Question: at which thickness of a film with (10-10) faces does the electron affinity of ZnS (wurtzite) reach 3.747 eV, within 0.008 eV? We answer it with calculations using PBEsol in VASP 6.6.1. The available settings are 6.6, 9.8, 13.1 and 16.4 Å. There are no runs at any other setting.

At 13.1 Å, the result is 3.717 eV. 6.6 Å next, since the result is too low and a single run shows no direction. It gives 3.579 eV. Wrong direction. We go to 16.4 Å, on the other side, and get 3.747 eV. That meets the target of 3.747 eV within the tolerance, which ends the search.